The task is to find, among 12 crystals that contain molybdenum, a crystal with a formation energy of 0.353 eV/atom, within 0.020 eV/atom. Candidates are calculated one at a time with r2SCAN in GPAW. The candidates and their known mean atomic mass are as follows.

| candidate | mean atomic mass (u) |
|---|---|
| HfNb2MoC4 (C2/m) | 63.54 |
| TiRu2Mo (P4/mmm) | 86.49 |
| IrMo (CsCl type) | 144.09 |
| Nb5MoAs3C3 (P3m1) | 68.44 |
| ReMo3 (P4/mmm) | 118.52 |
| Ti2VMoSi4 (Pmmm) | 44.37 |
| Al4Pt2Ru2Mo (P3m1) | 88.46 |
| NbMo (P2/m) | 94.43 |
| W2Mo5N7 (P-6m2) | 67.53 |
| Ta3NbMo4 (P4/mmm) | 127.44 |
| ZrMoC2 (P4/mmm) | 52.80 |
| WMoN (I-4m2) | 97.93 |

Among crystals that contain molybdenum, those with a higher mean atomic mass have mostly had a higher formation energy in earlier results, and the search uses this as a guide. First, Al4Pt2Ru2Mo is calculated. Its formation energy is -0.333 eV/atom. The result is too low. The next candidate, Ta3NbMo4, has a higher mean atomic mass (127.44 u) and gives -0.178 eV/atom. Since the value falls short of the target, a crystal with a higher mean atomic mass is chosen next. This is IrMo, at 144.09 u, which gives 0.350 eV/atom. The search ends here, since this crystal meets the target within the tolerance.